YRe2SiC (Cmcm): adjusting pressure to reach a given density

The question is which pressure gives YRe2SiC (Cmcm) a density of 10.612 g/cm³, allowing a deviation of 0.020 g/cm³. I answer it with VASP, at the PBE level. For this question I am restricted to runs at 0, 2, 4 and 8 GPa.

At 4 GPa the result is 10.794 g/cm³. With the value too high at this point, I use the fact that pressure raises the density. Accordingly I run 0 GPa next, which gives 10.599 g/cm³. This meets the target of 10.612 g/cm³ within the tolerance, so no further run is needed. By interpolating between the runs I estimate that exactly 10.612 g/cm³ is reached at about 0.27 GPa.